To find the pressure for which the density of Mn3Al6CoCu2 (P4/mmm) is 6.01 g/cm³ (within 0.06 g/cm³), I ran a series of SevenNet-0 calculations in SevenNet 0.13.0. Only 0, 5, 10 and 20 GPa can be used as settings.

Starting at 0 GPa, I obtain 5.50 g/cm³. At this point the result was too low. It is known that pressure raises the density, so the next run used 10 GPa and gave 5.90 g/cm³. Since the last step did not go far enough, I moved on to 20 GPa and obtained 6.20 g/cm³. Between the neighbouring settings 10 GPa and 20 GPa the result crosses the target of 6.01 g/cm³, but neither run falls within the tolerance. Of the two, 10 GPa is closer, at 5.90 g/cm³. Interpolating linearly, I estimate that the target would be reached at about 13.7 GPa.